At what share of Ta replaced by Nb does the lattice parameter c of TiTaC2 (P2/m) reach 7.6271 Å, within 0.0007 Å? Calculations with r2SCAN in GPAW answer this question. Runs are possible at 0, 33.3, 66.7 and 100 % and at no other setting.

Starting at 33.3 %, we obtain 7.6316 Å. The value exceeds the target. To learn the direction, we try 0 %, which gives 7.6273 Å. This value is close enough to the target of 7.6271 Å. No further run is needed.